The question is at which biaxial strain in the (10-10) plane the density of SiGe (P-6m2) reaches 3.801 g/cm³, within 0.007 g/cm³. Calculations with Tersoff in LAMMPS are used to answer it. Only the settings 0, +0.8, +1.6 and +2.4 % were available for the calculations.

The first run, at 0 %, gave 3.930 g/cm³. Given that stretching a crystal usually lowers its density, a value that is too high indicates on which side the next setting should lie. Accordingly, +0.8 % was chosen and gave 3.886 g/cm³. The last two results, joined by a straight line, indicate roughly +2.35 %. At +2.4 %, the closest setting, the result was 3.799 g/cm³. The result agrees with the target of 3.801 g/cm³ within the tolerance, so no further runs are needed. The search took three runs.